# Mean nearest-neighbour distance of W (bcc) as a function of pressure: locating a target value

The question addressed here is which pressure gives W (bcc) a mean nearest-neighbour distance of 2.724 Å, to within 0.001 Å. Runs are carried out with PBEsol in GPAW 26.7.0. The available runs are restricted to 0, 2.5, 5 and 7.5 GPa.

A first calculation at 0 GPa returns 2.731 Å. The value so far is too high. Since pressure usually brings the atoms closer together, the next setting lies on the side this indicates, and 5 GPa gives 2.717 Å. Fitting a straight line to the last two results puts the target at roughly 2.5 GPa. The closest setting that can be used is 2.5 GPa, and it gives 2.724 Å. This is within tolerance of the target, so the search ends here.